We look for a maximum zone-centre phonon frequency without LO shift of 166 cm⁻¹, within 30 cm⁻¹, among 10 crystals of space group P6_3/mmc. The candidates are calculated one after the other with rev-vdW-DF2, run in VASP 6.6.1.

We start from values found in earlier calculations. The following table gives the volume per atom for each candidate.

\begin{tabular}{lr}
\hline
candidate & volume per atom (Å³) \\
\hline
Si & 20.284 \\
CrSe2 & 18.781 \\
BSb & 23.005 \\
HfS2 & 21.884 \\
SiC & 14.533 \\
Sn & 36.004 \\
InS & 26.752 \\
BN & 8.931 \\
GaP & 24.715 \\
ReTe2 & 26.061 \\
\hline
\end{tabular}

In earlier results for crystals of space group P6_3/mmc, crystals with a larger volume per atom mostly show a lower maximum zone-centre phonon frequency without LO shift. The choice of candidate follows this trend.

The search opens with Si, whose maximum zone-centre phonon frequency without LO shift turns out to be 501 cm⁻¹.

That is too high, so next we pick a crystal with a larger volume per atom: InS, at 26.752 Å³. It gives 285 cm⁻¹.

The value is above the target. We therefore choose Sn, which has a larger volume per atom of 36.004 Å³, and obtain 186 cm⁻¹.

That is close enough to 166 cm⁻¹, and the search ends with this crystal.